# Searching crystals that contain germanium for a wanted value of minimum direct gap

We searched among 9 crystals that contain germanium for one with a minimum direct gap of 3.54 eV, within 0.10 eV, calculating the minimum direct gap of one candidate at a time with HSEsol in VASP 6.6.1. The calculations started from structures that had been relaxed with HSE06.

The known mean atomic mass of each candidate is given below.

| candidate | structure | mean atomic mass (u) |
|---|---|---|
| ZrGeO3 | cubic perovskite | 42 |
| SiGeO4 | I-4 | 27 |
| HfGeO3 | cubic perovskite | 60 |
| Si3GeC2 | Cmc2_1 | 30 |
| GeSiO3 | cubic perovskite | 30 |
| Sc2GeTe4 | I-4m2 | 96 |
| GeSnO3 | cubic perovskite | 48 |
| TiGeO3 | cubic perovskite | 34 |
| GeSn4Te5 | I4 | 119 |

For crystals that contain germanium, earlier results indicated that a higher mean atomic mass mostly went with a smaller minimum direct gap. We used this to choose among the candidates.

The search started with HfGeO3. Its minimum direct gap was 2.84 eV. Since the value was below the target, the search moved to a lower mean atomic mass with GeSnO3, at 48 u, which gave 3.47 eV. This crystal fell within the tolerance, so the search was complete after two runs.